14 crystals that contain carbon are candidates. Target density: 13.03 g/cm³, within 0.30 g/cm³. Each is calculated in turn with AM05 in VASP. Candidates and their known mean atomic mass:

| candidate | structure | mean atomic mass (u) |
|---|---|---|
| HfTi2C3 | P-3m1 | 52 |
| CdNi3C | Pm-3m | 60 |
| MoC | rock salt | 54 |
| NbVCO | P3m1 | 43 |
| VC | rock salt | 31 |
| ZrC | P6_3mc | 52 |
| V2AlC | R-3m | 35 |
| HfTa2C3 | P-3m1 | 96 |
| Ta3NbC4 | P2/c | 85 |
| HfV2C3 | P-3m1 | 53 |
| CO2 | P6_222 | 15 |
| Zr3HfC4 | Pm-3m | 63 |
| TiNbAsC | P4/mmm | 57 |
| TiMoCN | R3m | 42 |

The choice is guided by earlier results for crystals that contain carbon: where the mean atomic mass is higher, the density is mostly higher.

The first candidate, HfTi2C3, gives 8.05 g/cm³.

The value lies below the target, and a candidate with a higher mean atomic mass is taken: Ta3NbC4 (85 u), which gives 12.95 g/cm³.

12.95 g/cm³ for Ta3NbC4 meets the target of 13.03 g/cm³, after two runs.